Among 11 crystals of space group Imm2, I searched for the one whose effective hole mass is 0.210 mₑ, with a tolerance of 0.020 mₑ. I calculated the effective hole mass for each candidate in turn using r2SCAN in VASP. The crystal structures used here had already been relaxed with PBE. The following table shows the band gap of the candidates, as known from earlier calculations.

| candidate | band gap (eV) |
|---|---|
| Si2Ge3Sn | 0.5 |
| Zn4HgTeSe4 | 0.8 |
| ScAlInN3 | 2.3 |
| Al2In3Sb3P2 | 0.5 |
| AlGaInP3 | 1.8 |
| SrHfAl2O6 | 4.5 |
| Si4GeSn | 0.5 |
| Al3AsP2 | 1.8 |
| ZrHfTi2Pb4O12 | 2.7 |
| Al6InAs6P | 1.6 |
| Al3Sb2As | 1.4 |

My choice was guided by a trend in earlier results for crystals of space group Imm2: those with a larger band gap mostly also have a larger effective hole mass.

My first calculation was for AlGaInP3, with a result of 0.255 mₑ. Since the result was above the target, I moved to a smaller band gap and tried Al3Sb2As (1.4 eV), which gave 0.210 mₑ. I took this crystal as the answer, having made two runs.